We search 14 crystals that contain magnesium for one with a minimum direct gap of 1.73 eV within 0.10 eV, calculating the minimum direct gap with HSE06 in VASP for one candidate at a time.

The table below lists the mean nearest-neighbour distance of each candidate from earlier calculations.

| candidate | structure | mean nearest-neighbour distance (Å) |
|---|---|---|
| MgS | P6_3mc | 2.4485 |
| La2MgTiO6 | R-3 | 2.0467 |
| MgCuAgSiS4 | I-4 | 2.2528 |
| Mg2Ge | antifluorite | 2.7621 |
| MgGeSb2 | I-42d | 2.6919 |
| Mg2InCuS4 | I-42m | 2.3998 |
| Mg4CdSe3S2 | I-4m2 | 2.5172 |
| Mg4ZnHgO6 | P-3m1 | 2.1357 |
| MgHgTe2 | I-42d | 2.8074 |
| MgSiO3 | R-3 | 1.8084 |
| YMgNO | P4/mmm | 2.2488 |
| RbMg4As2P | P4/mmm | 2.7677 |
| MgHfN2 | R-3m | 2.2093 |
| MgZrInIr | F-43m | 2.8485 |

For crystals that contain magnesium, earlier results link a larger mean nearest-neighbour distance to a smaller minimum direct gap in most cases, which directs the search. For Mg4CdSe3S2, the first candidate, we obtain a minimum direct gap of 3.05 eV. Since the result is too high, the next candidate has a larger mean nearest-neighbour distance. For Mg2Ge (2.7621 Å), we obtain 1.74 eV. This meets the target: Mg2Ge gives 1.74 eV, and the search takes two runs.